### MgZn2SnO4 (P-42m): reaching a set minimum optical phonon frequency by adjusting pressure

This part concerns MgZn2SnO4 (P-42m). Using MACE-MPA-0+D3(BJ) calculations in MACE, I search for the pressure at which its minimum optical phonon frequency is 65.24 cm⁻¹, give or take 3.00 cm⁻¹. I have set up calculations at 0, 4, 8 and 12 GPa only. Settings between these values are not possible.

My first calculation was at 0 GPa. The result is 72.76 cm⁻¹. Since the first value, taken at one end of the available settings, was too high, the remaining candidates all lie on a single side. Next comes 4 GPa, and it gives 58.07 cm⁻¹. I found no setting that works. The target of 65.24 cm⁻¹ falls between the results for 0 GPa and 4 GPa, and there is no available setting between these two. Both results miss the tolerance. The closest is 4 GPa, at 58.07 cm⁻¹. Interpolating linearly, I estimate that the target would be reached at about 2.0 GPa.